For AlP (zinc blende), the question is which pressure gives a density of 2.35 g/cm³ within 0.01 g/cm³. It is answered with PET-MAD-S 1.6 calculations, run in UPET 0.3.1. Runs are possible at 0, 2, 4, 6 and 8 GPa, and not at any setting in between.

The search starts at 2 GPa, with a result of 2.40 g/cm³.

Here the value is too high, and pressure raises the density. This points to 0 GPa as the next setting, which yields 2.34 g/cm³.

This is close enough to the target to fall within the tolerance, and the search finishes with two runs.

By interpolation between the runs, the setting for exactly 2.35 g/cm³ is about 0.33 GPa.